**Adjustment of biaxial strain in the (0001) plane to set the maximum atomic spin moment of Fe5Si3 (P6_3/mcm)**

The aim was to find the biaxial strain in the (0001) plane at which the maximum atomic spin moment of Fe5Si3 (P6_3/mcm) reached 1.616 μB, within 0.009 μB. This was answered with PBEsol calculations in VASP. Only the settings -3.6, -2.4, -1.2 and 0 % were available for the runs.

The search began at 0 %, which gave 1.684 μB.

With the first run already at the end of the available settings and its result too high, only one side was left to search. The run at −2.4 % followed and gave 1.558 μB.

From the last two runs, a linear estimate pointed to about −1.3 %. At −1.2 %, the nearest setting available, the result was 1.617 μB.

This was close enough to 1.616 μB, and the search was closed after three runs.